**Finding a crystal with a given minimum direct gap among crystals of three elements**

Task: among 12 crystals of three elements, find one with a minimum direct gap of 2.366 eV, within 0.070 eV. Each candidate is calculated in turn with r2SCAN in the unnamed code. Earlier calculations give the formation energy of each candidate. The table lists them.

```
candidate  structure  formation energy (eV/atom)
Sn2Sb2O7       Fd-3m                      −1.451
ZrGeO4        P2_1/c                      −2.668
Cd5Te4Se         R3m                      −0.594
CaCu2S2       I4/mmm                      −1.006
Hf3Sn3N8         P-6                      −0.738
LiNbO2      P6_3/mmc                      −2.610
HfTi3O8         C222                      −3.424
HfMoO5          C2/m                      −2.743
Ca2SnO4       P2_1/c                      −2.551
TaAlO4          Pbcn                      −3.209
ScAuO2          R-3m                      −2.438
NaBiS2          R-3m                      −0.896
```

The rule for crystals of three elements is simple. A higher formation energy mostly comes with a smaller minimum direct gap. So formation energy guides the search.

The first candidate is LiNbO2. Its minimum direct gap comes out as 1.844 eV.

This is too low, so we need a lower formation energy. TaAlO4 has −3.209 eV/atom. Its result is 3.961 eV.

Linear estimate for the formation energy: about −2.758 eV/atom. Nearest remaining candidate: HfMoO5, with −2.743 eV/atom. Result: 2.372 eV.

The result meets 2.366 eV. This is the crystal we sought, found after three runs.